### Searching crystals of space group R-3m for a target lattice parameter a

Which of 11 crystals of space group R-3m has a lattice parameter a of 4.1427 Å, within 0.0300 Å? The lattice parameter a is calculated with PBE+D4 in VASP 6.6.1, one candidate at a time.

Before the search begins, the mean atomic mass is already available for every candidate, as shown below.

| candidate | mean atomic mass (u) |
|---|---|
| MgI2 | 92.7 |
| As2Se3 | 77.4 |
| Bi2Te3 | 160.2 |
| Sr2HN | 47.6 |
| AlGa | 48.4 |
| Sb2Se3 | 96.1 |
| AgHF2 | 36.7 |
| CuCl2 | 44.8 |
| NaHF2 | 15.5 |
| S | 32.1 |
| Bi2Se3 | 131.0 |

Earlier data on crystals of space group R-3m show a tendency that helps here. Those with a higher mean atomic mass mostly also have a larger lattice parameter a, and the next candidate is chosen accordingly. The first calculation, for S, gives a lattice parameter a of 3.5806 Å. Since the result lies below the target, we turn to a crystal with a higher mean atomic mass. This is Sb2Se3, at 96.1 u, and it gives 4.0230 Å. The value is too low. A higher mean atomic mass should help, so Bi2Se3 (131.0 u) is next. Its result is 4.1443 Å. This crystal is the one that was looked for, so the search ends here.